Search over share of Se replaced by Te for a chosen density of MgSe (rock salt)

At what share of Se replaced by Te does the density of MgSe (rock salt) come to 4.206 g/cm³ within 0.030 g/cm³? I determined this with HSE12 calculations in the unnamed plane-wave code. The available runs cover 0, 16.7, 66.7, 83.3 and 100 % and nothing in between.

I start at 16.7 % and get 4.341 g/cm³.

That is too high, and one run does not tell me which way to go, so I try 66.7 % next. It gives 4.670 g/cm³.

Wrong direction. At 0 %, on the other side, the result is 4.214 g/cm³.

This lies close enough to the target of 4.206 g/cm³, and I stopped after three runs.